Target: a volume per atom of 15.07 Å³ for SnSiO4 (P2), within 0.04 Å³. Setting: biaxial strain in the (001) plane. Method: PBE in CP2K 2026.2. Calculations are available only at -2, -1, 0, +1 and +2 %.

The first run, at 0 %, gives 15.50 Å³. The current result is too high. It is known that stretching a crystal usually gives it more volume. The search therefore moves to −1 %, which gives 15.30 Å³.

Drawing a straight line through the last two results points to about −2.2 %. At the nearest setting, −2 %, the result is 15.08 Å³. It matches the target of 15.07 Å³ within the tolerance. No further runs are needed.

The table below lists all runs in the order in which they were made.

```
strain (%)  volume per atom (Å³)
0                          15.50
−1                         15.30
−2                         15.08
```